### Share of P replaced by Sb and the lattice parameter a of AsP (R3m)

At which share of P replaced by Sb does the lattice parameter a of AsP (R3m) reach 3.85 Å, within 0.02 Å? This is answered by calculations with PBEsol in VASP. The setting can take only the values 0, 25, 50, 75 and 100 %, and each run uses one of these.

We begin at 100 %, which yields 4.07 Å.

An extreme setting was used first, and the value it produced is above the target. Because no setting lies further out, the search proceeds inward to 75 %, which gives 3.97 Å.

A straight line through the last two points puts the target near 45 %. We run at 50 %, the nearest available setting, and obtain 3.85 Å.

The target is reached within the tolerance after three runs, and the search ends here.

For reference, the runs described so far are listed below in chronological order.

| share replaced (%) | a (Å) |
|---|---|
| 100 | 4.07 |
| 75 | 3.97 |
| 50 | 3.85 |